This section determines the share of Y replaced by Lu for which NaYS2 (R-3m) has a lattice parameter a of 3.922 Å, with a tolerance of 0.006 Å. The calculations were done with VASP 6.6.1 at the PBEsol level. Calculations are available only at the following settings: 0, 33.3, 66.7 and 100 %.

The first run, at 66.7 %, gives 3.880 Å. The value lies below the target. To fix the direction, a further run at 100 % is made. It gives 3.852 Å.

The previous step led away from the target, so 0 %, on the other side, is tried next. The result is 3.935 Å. With the target between the values at 0 % and 66.7 %, the next setting is 33.3 %. The result is 3.907 Å. Of the available settings, 0 % and 33.3 % are neighbours whose results lie on either side of the target of 3.922 Å, both outside the tolerance. 0 % gives the closest value, 3.935 Å. The target would be reached at about 15 % on a straight line between the two results.